This search concerns ZnIn2Se4 (I-4): which biaxial strain in the (001) plane brings its volume per atom to 27.475 Å³, within 0.030 Å³? Each run is a calculation with r2SCAN in the unnamed plane-wave code. Only the settings 0, +0.75, +1.5 and +2.25 % are available for runs.

The initial run at +2.25 % gives a value of 28.034 Å³. It is known that stretching a crystal usually gives it more volume. With the current value too high, this points to +1.5 % as the next setting, which gives 27.850 Å³. From a straight line through the last two points, about -0.03 % is expected to meet the target. The nearest setting is 0 %, and it gives 27.461 Å³. The target is 27.475 Å³, and this result falls within the tolerance. The search ends after three runs.